### Searching crystals of space group P6_3/mmc that contain oxygen for a given band gap

Which of 10 crystals of space group P6_3/mmc that contain oxygen has a band gap of 2.192 eV, within 0.100 eV? The band gap is calculated with r2SCAN+rVV10 in the unnamed plane-wave code, one candidate at a time.

The mean atomic mass of each candidate is already known:

```
candidate  mean atomic mass (u)
Zn2AlInO5                 39.17
WO2                       71.95
ScAuO2                    68.48
Pb3BPO3                   88.92
Al11InO17                 23.57
AlInO3                    37.96
LuAuO2                   100.98
YCuO2                     46.11
InCuO2                    52.59
InAuO2                    85.95
```

In earlier results for crystals of space group P6_3/mmc that contain oxygen, mean atomic mass and band gap mostly move in opposite directions. A candidate with a higher mean atomic mass is therefore expected to have a smaller band gap.

First: InCuO2. Result: 0.689 eV. The result falls short of the target, so a crystal with a lower mean atomic mass follows. Al11InO17, with 23.57 u, gives 3.952 eV. Linear estimate: a mean atomic mass of about 39.22 u. Nearest remaining candidate: Zn2AlInO5, at 39.17 u. Result: 2.113 eV. This is the crystal that was looked for, so the search ends.